Question: which thickness of a film with (110) faces gives ScBi (rock salt) a density of states near the Fermi level of 0.397 states/eV per atom, within 0.003 states/eV per atom? It is answered by runs with PBEsol in Quantum ESPRESSO. Only the following settings are available: 6.3, 8.4, 10.5 and 12.6 Å.

To begin, 6.3 Å is tried, giving 0.654 states/eV per atom.

At the outermost setting the value was already too high. The remaining settings therefore all lie on one side, and 10.5 Å comes next, giving 0.396 states/eV per atom.

The search therefore ends here, after two runs, with a result close enough to 0.397 states/eV per atom.